For AgCl (rock salt), we seek the share of Cl replaced by Br that brings the entropy at 298 K to 51.9 J/(K·mol of atoms), allowing a deviation of 0.2 J/(K·mol of atoms). The values come from VASP 6.6.1 calculations with PBEsol. Calculations are available at 0, 25, 50, 75 and 100 % and at no other settings.

Starting at 75 % gives a value of 51.2 J/(K·mol of atoms). Because one result cannot indicate the direction, and this one lies below the target, a second point at 25 % is calculated. It comes out at 49.0 J/(K·mol of atoms). According to a straight line through the two most recent results, the target lies at about 91 %. Since the nearest setting available is 100 %, the next run is made there and gives 51.8 J/(K·mol of atoms). This lies within the tolerance of the target, and the search ends after three runs.